The question was at which biaxial strain in the (001) plane the mean nearest-neighbour distance of MgF2 (rutile) would be 1.9376 Å, with a tolerance of 0.0040 Å. It was answered by runs with PET-OMAD-S in UPET 0.3.1. At no setting other than -3.6, -2.4, -1.2 and 0 % was a run possible.

The first run, at 0 %, gave 1.9902 Å.

-1.2 % was tried next and gave 1.9678 Å. It had been chosen because the value was too high and because stretching a crystal usually moves its atoms apart.

The straight line through the two most recent results crossed the target near -2.8 %. At -2.4 %, the nearest available setting, the result was 1.9467 Å.

The change was in the right direction but too small. A run further along, at -3.6 %, gave 1.9267 Å.

The results for the neighbouring settings -3.6 % and -2.4 % lay on either side of 1.9376 Å, and both were outside the tolerance. The closest was 1.9467 Å, obtained with -2.4 %. Interpolating linearly between the two results gave about -2.9 % for the target.

The runs were entered in the following table in the order in which they were performed.

```
strain (%)  mean nearest-neighbour distance (Å)
0                                        1.9902
-1.2                                     1.9678
-2.4                                     1.9467
-3.6                                     1.9267
```